The aim is to find the biaxial strain in the (100) plane at which NbWS4 (Cm) has a density of 6.42 g/cm³, within 0.03 g/cm³. The runs use PBE+D3(BJ) in VASP 6.6.1. Runs can be made at -2.4, -1.2, 0, +1.2 and +2.4 % only.

A first calculation at 0 % yields 6.31 g/cm³. The last result was too low. In general, stretching a crystal usually lowers its density. This led to -1.2 % as the next setting, with a result of 6.44 g/cm³.

The result lies within the tolerance. No further runs were needed. Between the runs, an interpolation puts exactly 6.42 g/cm³ at about -1.02 %.